Which of 12 films that contain indium has an electron affinity of 4.017 eV, within 0.040 eV? The electron affinity is calculated for one candidate at a time with PBEsol in GPAW. The band gaps of the candidates come from earlier calculations. They are as follows.

| candidate | crystal structure | film | band gap (eV) |
|---|---|---|---|
| Ga2In2SbAs3(010) | Cm | 4.2 Å | 1.4 |
| InAs(110) | – | 11 Å, As at the surface | 0.6 |
| GaInSb2(11-20) | R3m | 6.7 Å | 0.0 |
| AlIn2As3(100) | I-4m2 | 4.2 Å | 1.5 |
| GaIn3Te4(100) | I-42m | 4.1 Å | 0.5 |
| In3AsPN(11-20) | P3m1 | 8.0 Å | 0.6 |
| AlIn2SbAs2(11-20) | P3m1 | 8.7 Å | 1.0 |
| AlInP2(11-20) | P3m1 | 18.0 Å | 1.2 |
| LiInTe2(11-20) | P3m1 | 9.0 Å | 1.1 |
| AlInTl2Se4(100) | I-42m | 4.0 Å | 1.1 |
| AlIn5N6(10-10) | P31m | 10.4 Å | 0.6 |
| In3SbAs2(100) | I-4m2 | 4.4 Å | 1.1 |

Among films that contain indium, those with a larger band gap mostly have a smaller electron affinity. The search uses this as a guide. The search starts with AlIn5N6(10-10). The result is 4.797 eV. Too high. AlIn2As3(100) is chosen next for its larger band gap of 1.5 eV. The result is 3.688 eV. By a straight line through the last two results, the target lies at a band gap of about 1.2 eV. Among those not yet calculated, AlInP2(11-20) is closest, with 1.2 eV. Its result is 4.021 eV. The crystal meets the target. No further candidates are needed.